For ZnTe (zinc blende), I searched for the share of Zn replaced by Mg that sets its volume per atom to 31.926 Å³, within 0.200 Å³, using PBE in VASP 6.6.1. The settings available to me were limited to 0, 25, 50, 75 and 100 %.

At 25 %, the result is 30.737 Å³. The value is below the target. With only one point I cannot yet tell the direction, so my second run is at 0 %, giving 29.498 Å³. A straight line through the last two runs reaches the target at about 49 %. The nearest setting available is 50 %, and it gives 31.967 Å³. This is within the tolerance, so the search is over.

The following table collects each of the runs mentioned so far, from first to last.

\begin{tabular}{lr}
\hline
share replaced (\%) & volume per atom (Å³) \\
\hline
25 & 30.737 \\
0 & 29.498 \\
50 & 31.967 \\
\hline
\end{tabular}